The biaxial strain in the (0001) plane is sought at which the band gap of AlBN2 (P3m1) comes to 5.42 eV, within 0.02 eV. The band gap is calculated with HSE06@PBE in GPAW 26.7.0. All structures were first relaxed with PBEsol. Runs can be made only at -2.4, -1.6, -0.8 and 0 %.

At 0 %, the first run gives 5.53 eV.

Since the first run already sat at an end of the range and came out too high, every remaining candidate lies on one side of it. Next: −0.8 %. Result: 5.42 eV.

This is close enough to the target, and the search ends here after two runs.